At what pressure is the Fermi velocity of Ta (bcc) equal to 6.859 ×10⁵ m/s, within 0.030 ×10⁵ m/s? We settle this with r2SCAN calculations in VASP. Keep in mind that the runs are limited to 0, 5, 10 and 20 GPa.

Starting at 0 GPa, we obtain 6.178 ×10⁵ m/s.

We started at the edge of the range and landed too low. From here the search can only go one way, so we try 5 GPa. This gives 6.360 ×10⁵ m/s.

Drawing a straight line through the last two results, we expect the target at about 18.7 GPa. At 20 GPa, the nearest setting we can use, the result is 6.855 ×10⁵ m/s.

This is within the tolerance, and no further runs are needed.